We determine at what strain along [001] under uniaxial stress the volume per atom of SnO2 (rutile) comes to 12.63 Å³ within a tolerance of 0.01 Å³. The calculations are carried out with MACE-MPA-0 in MACE 0.3.16. The setup permits computations at -3, -1.5, 0, +1.5 and +3 %, and no further settings are included in the series.

A first calculation at -3 % gives a value of 12.43 Å³. As the current result is too low and stretching a crystal usually gives it more volume, the search continues on the side this indicates, with -1.5 %. That run gives 12.48 Å³.

From a straight line through the last two points, the target should lie at about +3.0 %. The closest setting that can be used is +3 %, which yields 12.63 Å³. That is close enough to the target, so the search stops at this point, having taken three runs.